Target: a lattice parameter b of 6.5516 Å ± 0.0070 Å for ZrHfSe2S2 (single layer). Setting varied: share of Se replaced by Te. Method: PBE, run in Quantum ESPRESSO 7.5. Only the settings 0, 25, 50, 75 and 100 % are available for runs.

The first run, at 50 %, gives 6.5210 Å. Too low. With one run the direction is unknown, so a second run is made at 25 %. It gives 6.4857 Å. A linear estimate from the last two runs gives about 72 %. The next run uses the nearest setting, 75 %, and gives 6.5551 Å. This lies within the tolerance of the target, so no further run is needed. Total: three runs.